### Finding the pressure that gives Li2NbBiO6 (P4/m) a chosen density

Which pressure gives Li2NbBiO6 (P4/m) a density of 5.85 g/cm³ within 0.03 g/cm³? Runs with PBEsol in Quantum ESPRESSO answer this. The available settings are limited to 0, 4, 8 and 16 GPa.

The first run, at 16 GPa, gives 6.25 g/cm³. 4 GPa comes next, because the value is too high and pressure raises the density. It yields 5.84 g/cm³. That matches 5.85 g/cm³ within tolerance, and the search stops here, after two runs.